**A crystal with the wanted minimum direct gap among crystals that contain phosphorus**

Using FLEUR with LDA, candidates among 9 crystals that contain phosphorus are calculated one by one until one has a minimum direct gap of 2.23 eV, within 0.07 eV. Relaxation of the structures was done separately, with PBE+D3(BJ), before the runs listed here. For each candidate the table gives the mean atomic mass, which is known beforehand.

| candidate | structure | mean atomic mass (u) |
|---|---|---|
| CuSbPCl | P3m1 | 62.9 |
| B2PN | Cmm2 | 16.7 |
| AsPTe3 | C2/m | 97.7 |
| LiYPCl | R3m | 40.6 |
| InP | R-3m | 72.9 |
| BP | R-3m | 20.9 |
| SiPBr | Ima2 | 46.3 |
| AlInPCl | R3m | 52.1 |
| CaMgPI | R3m | 55.6 |

For crystals that contain phosphorus, earlier results link a higher mean atomic mass with a smaller minimum direct gap in most cases. Candidates are picked with this in mind. Run 1 is BP. Result: 2.37 eV. The result is above target. Next comes SiPBr, whose mean atomic mass is higher at 46.3 u, and it gives 1.19 eV. The result lies below the target. The next candidate therefore has a lower mean atomic mass: LiYPCl, at 40.6 u, which gives 2.18 eV. Close enough to 2.23 eV, so this crystal is the answer. Stopped after three runs.